# Finding a target transverse speed of sound among crystals that contain thorium

Question: which of 12 crystals that contain thorium has a transverse speed of sound of 4.661 km/s, within 0.090 km/s? The transverse speed of sound is calculated with PBEsol in the unnamed plane-wave code, one candidate at a time.

From earlier calculations, the mean nearest-neighbour distance is known for every candidate. It is listed below.

```
candidate   structure  mean nearest-neighbour distance (Å)
ThSbS          P4/nmm                                2.859
ThGeTe         I4/mmm                                3.064
ThCu2Si2       P4/nmm                                2.523
ThAg2          P6/mmm                                2.929
Th3Na      Cu3Au type                                3.501
ThSi             Pnma                                2.803
ThRu3Si2       P6/mmm                                2.545
ThWB4            Cmmm                                2.051
Th2BrN2Cl        P4mm                                2.635
Th2AsPTe2       P-4m2                                3.045
ThMoB4           Cmmm                                2.047
ThGaSi          I-4m2                                2.648
```

In crystals that contain thorium, the transverse speed of sound is mostly lower where the mean nearest-neighbour distance is larger. Earlier results show this, and we use it to choose.

Th3Na is calculated first. It gives 1.503 km/s.

Too low. Next comes a crystal with a smaller mean nearest-neighbour distance, ThWB4 (2.051 Å). Result: 4.255 km/s.

The value falls short. The choice moves to a smaller mean nearest-neighbour distance: ThMoB4, at 2.047 Å. It gives 4.619 km/s.

That is close enough to 4.661 km/s. This crystal is the answer.